### Finding the biaxial strain in the (010) plane that gives SiGe5N8 (Pm) a target minimum direct gap

At which biaxial strain in the (010) plane does the minimum direct gap of SiGe5N8 (Pm) reach 3.25 eV, within 0.03 eV? We answer this with r2SCAN calculations in GPAW 26.7.0. The available settings are -0.75, 0, +0.75 and +1.5 %, and no others can be used for a run.

Our first calculation is at 0 %. It gives 3.09 eV. The value is below the target, but one run does not show the direction. So we try +1.5 %, which gives 2.70 eV. The linear estimate from the two latest results is about -0.62 %. The closest setting to that is -0.75 %, which gives 3.25 eV. This matches the target of 3.25 eV within the tolerance, so the search stops after three runs.